We are looking for a crystal among 13 crystals that contain lithium whose volume per atom is 13.1 Å³ to within 0.4 Å³. The volume per atom is calculated for one candidate after another, using PET-OMat-S in UPET. Here are the candidates with their mean atomic mass, which is known in advance.

| candidate | mean atomic mass (u) |
|---|---|
| Li4Co3NiO8 (R-3m) | 24.5 |
| CsLiZnF4 (P4/mmm) | 40.2 |
| Li2La2GaSi2 (Cmc2_1) | 59.7 |
| NaLiNbO2 (Cm) | 31.0 |
| Li2TaNbO6 (Amm2) | 38.4 |
| LiAlAg2 (Heusler) | 62.4 |
| Li12Mn4SO11 (Amm2) | 18.3 |
| Li4CuAgAs2 (R3m) | 43.6 |
| Li12Ga4SO11 (Amm2) | 20.4 |
| Li2CuWMoO8 (P1) | 37.3 |
| LiFe6Si2Ge2 (R3m) | 49.4 |
| Li2MnSn (Heusler) | 46.9 |
| LiCrTe2 (P-3m1) | 78.5 |

A useful guide here comes from earlier results for crystals that contain lithium. In these, a higher mean atomic mass is mostly found together with a larger volume per atom, and we chose candidates accordingly.

We begin the search with Li12Mn4SO11 and obtain a volume per atom of 11.1 Å³.

The result is below the target. Following the rule of thumb, we turn to a higher mean atomic mass and try Li4Co3NiO8 (24.5 u), which gives 8.3 Å³.

With Li4Co3NiO8, the value went the wrong way, contrary to what the rule of thumb suggests. Evidently the mean atomic mass alone does not decide the outcome. We carry on. Since we are below the target, we look for a higher mean atomic mass. For Li4CuAgAs2 it is 43.6 u, and the result is 14.6 Å³.

A linear estimate from the last two results points to a mean atomic mass of roughly 39.1 u. Among the crystals not yet calculated, Li2TaNbO6 is nearest at 38.4 u, and we obtain 14.4 Å³.

We need to bring the value down, so the next crystal should have a lower mean atomic mass. We pick NaLiNbO2 (31.0 u) and get 13.0 Å³.

This crystal fulfils the target of 13.1 Å³. It is the one we were looking for, found after five runs.